# The share of In replaced by Al at which InN (wurtzite) reaches a chosen lattice parameter b

We look for the share of In replaced by Al that brings the lattice parameter b of InN (wurtzite) to 5.87 Å, allowing a deviation of 0.03 Å. The runs are PBEsol calculations carried out in VASP. Calculations are available only at 0, 25, 50, 75 and 100 %, so the answer has to be chosen from among these settings.

A first calculation at 25 % yields 5.94 Å. This is too high, and with a single run it is not clear which way to go, so a second run is made at 50 %. It gives 5.77 Å. Since no further setting lies between 25 % and 50 %, and neither of their results is within the tolerance of the target, no setting satisfies the condition. The closest is 25 %, which gives 5.94 Å. Linear interpolation between the two results suggests that 5.87 Å would be met at about 35 %.